Calculations with PBE in VASP are used to find the shear strain between [001] and [010] that brings the effective hole mass of HfTiO4 (P2_1/c) to 2.78 mₑ, within 0.01 mₑ. Calculations are available only at the following settings: 0, +2.25, +4.5 and +6.75 %.

At 0 %, the first run yields 2.75 mₑ. Since the first run sat at the edge of the available settings and fell short, the next run uses +4.5 % from the remaining side. The result is 2.83 mₑ. A straight line through the last two runs reaches the target at about +1.7 %. The nearest available setting, +2.25 %, gives 2.78 mₑ. The value falls inside the tolerance around the target, 2.78 mₑ, and the search ends.